Here I look among 16 crystals of space group R3 for one with a transverse speed of sound of 3.499 km/s within 0.060 km/s, calculating each candidate in turn with SevenNet-0 in SevenNet.

For every candidate the mean atomic mass is known beforehand:

<table>
<tr><th>candidate</th><th>mean atomic mass (u)</th></tr>
<tr><td>TaWMoN3</td><td>84</td></tr>
<tr><td>MgZn3Cd2O6</td><td>45</td></tr>
<tr><td>KNaBi2O6</td><td>58</td></tr>
<tr><td>La2TiBiO6</td><td>63</td></tr>
<tr><td>ScFeBi2O6</td><td>61</td></tr>
<tr><td>LiTi2InO6</td><td>31</td></tr>
<tr><td>Co4Se5S3</td><td>61</td></tr>
<tr><td>Li4TaNb2BiO12</td><td>40</td></tr>
<tr><td>TaNbMoP3</td><td>77</td></tr>
<tr><td>LiHf2InO6</td><td>57</td></tr>
<tr><td>Co8Si3Ge5</td><td>57</td></tr>
<tr><td>NaTa2Ag3Sb2O12</td><td>57</td></tr>
<tr><td>ScAlSnPbO6</td><td>49</td></tr>
<tr><td>Si3Ge3N8</td><td>30</td></tr>
<tr><td>MgZnGeSnO6</td><td>38</td></tr>
<tr><td>ScAlIn2O6</td><td>40</td></tr>
</table>

Earlier results for crystals of space group R3 show that those with a higher mean atomic mass mostly have a lower transverse speed of sound. I use this to choose the next candidate.

1. I begin with Co4Se5S3 and get a transverse speed of sound of 2.697 km/s.
2. To bring the value up I need a lower mean atomic mass, so I calculate MgZn3Cd2O6 (45 u) and find 2.396 km/s.
3. With MgZn3Cd2O6 I went further from the target, contrary to the rule of thumb. The mean atomic mass alone does not decide the matter, and I go on. Since that falls short, I pick Si3Ge3N8, with the lower mean atomic mass of 30 u. Its result is 4.964 km/s.
4. The value is too high, so the next candidate is Li4TaNb2BiO12, with a higher mean atomic mass of 40 u. It yields 3.104 km/s.
5. A linear estimate from the last two results gives a mean atomic mass of about 38 u. The closest remaining candidate is MgZnGeSnO6 (38 u), which yields 3.088 km/s.
6. The value for MgZnGeSnO6 moved the wrong way. The mean atomic mass is clearly not the only thing that counts, and I continue. Since that falls short, I pick LiTi2InO6, with the lower mean atomic mass of 31 u. Its result is 3.458 km/s.

With this I have found the crystal for the target of 3.499 km/s after six runs.